The question is which pressure gives SiO2 (rutile) a mean nearest-neighbour distance of 1.7442 Å, to within 0.0010 Å. I answered it with non-SCC DFTB calculations in DFTB+ 25.1. Runs are only available at 0, 4, 8 and 16 GPa.

Starting at 0 GPa: 1.7543 Å.

So far the result is too high. Because pressure usually brings the atoms closer together, the setting moves to 4 GPa, which gives 1.7513 Å.

Drawing a straight line through the last two results gives about 13.5 GPa. At 16 GPa, the closest setting, the result is 1.7299 Å.

A linear estimate from the last two runs points to about 8.0 GPa, so I ran the nearest setting, 8 GPa: 1.7443 Å.

So the answer is 8 GPa, giving 1.7443 Å for a target of 1.7442 Å, found in four runs.